This study searches among 11 crystals that contain antimony for one with a transverse speed of sound of 2.1 km/s, to within 0.1 km/s, calculating candidates one by one with PET-OMat-S in UPET 0.3.1. Earlier calculations provide the mean nearest-neighbour distance for every candidate. These values are collected in the following table.

```
candidate	structure	mean nearest-neighbour distance (Å)
Al3Ga3Sb4As2	Pmm2	2.60
TiMn2Co4Sb	P4/nmm	2.56
Al2In2Sb3As	Fmm2	2.64
In4AuSb5	Cm	2.80
AlB2Sb3	I-4m2	2.39
Ru3OsSb8	C2/m	2.65
Al6SbP5	P3m1	2.41
Cu2Au2SnSb	I4mm	2.72
In3SbP2	Imm2	2.63
Ga4In2Sb3As3	P3m1	2.61
MnCoSb	I-4m2	2.52
```

The search is guided by a trend seen in earlier results for crystals that contain antimony, where a larger mean nearest-neighbour distance mostly comes with a lower transverse speed of sound.

Starting with Ru3OsSb8, we obtain 2.8 km/s.

The value is above the target. The next candidate therefore has a larger mean nearest-neighbour distance: In4AuSb5, at 2.80 Å, gives 1.2 km/s.

A straight line through the last two results puts the target at a mean nearest-neighbour distance of about 2.72 Å. Of the candidates left, Cu2Au2SnSb (2.72 Å) comes nearest, and it gave 1.5 km/s.

In total the search used three runs. By the results obtained and the rule that steered the choice of candidates, the crystal being sought should have a mean nearest-neighbour distance somewhere between 2.65 Å and 2.72 Å. Since none of the remaining candidates lies in this range, the search ends without finding one. Among the results, Cu2Au2SnSb came closest with 1.5 km/s.